We want to find the biaxial strain in the (010) plane at which AlGa5N6 (Cm) has a minimum direct gap of 1.864 eV, give or take 0.020 eV. To find it, we run PBEsol in SIESTA. Runs exist for 0, +0.8, +1.6 and +2.4 %. Those are the only settings we can pick from.

Starting at 0 %, the result is 2.147 eV.

So the opening run was at the edge of the range, and it gave too high a value. There is no room to go further out, which means every remaining candidate is on one side. We take +0.8 % next and get 2.010 eV.

If we draw a straight line through the last two runs, it reaches the target at about +1.65 %. The nearest setting we can use is +1.6 %, and that gives 1.868 eV.

This result is within the tolerance, which ends the search.